At which biaxial strain in the (100) plane does the mean nearest-neighbour distance of GeS2 (I-42d) reach 2.224 Å, within 0.001 Å? r2SCAN calculations in the unnamed code are used to find out. Runs are restricted to -1, 0, +1 and +2 %, with no intermediate settings possible.

The search begins at 0 %, with a result of 2.228 Å. The value so far is too high. Since stretching a crystal usually moves its atoms apart, the next run uses -1 %, which gives 2.224 Å. The tolerance is met, and the search concludes.